A band gap of 1.113 eV, to within 0.100 eV, is wanted from among 11 crystals of space group F-43m that contain oxygen. The band gap is worked out in FLEUR with PBE, one crystal at a time. The table lists the mean atomic mass of each candidate, which is already known.

```
candidate   mean atomic mass (u)
SrLaNbZnO6                  48.1
KNaTaNbO6                   43.2
BaSrTiSnO6                  48.8
CaMgRh4O8                   43.1
ZnIn4CdO8                   54.6
LaMgTlMoO6                  56.0
BaSrMgWO6                   52.9
BaSrHfTiO6                  54.7
MgMn4O8                     28.6
BaSrZrHfO6                  59.1
NaLiZr4O8                   37.3
```

Earlier results for crystals of space group F-43m that contain oxygen show that those with a higher mean atomic mass mostly have a larger band gap. This guides the choice here, though the rule is drawn from crystals of space group F-43m that contain oxygen only.

The search starts with NaLiZr4O8, whose band gap comes out at 0.000 eV. That is too low, so next comes a crystal with a higher mean atomic mass: SrLaNbZnO6, at 48.1 u. It gives 2.561 eV. A straight line through the two latest results meets the target at a mean atomic mass of about 42.0 u. CaMgRh4O8 (43.1 u) is the nearest still untried, and it gives 1.058 eV. This is the crystal that was looked for, so the search ends here.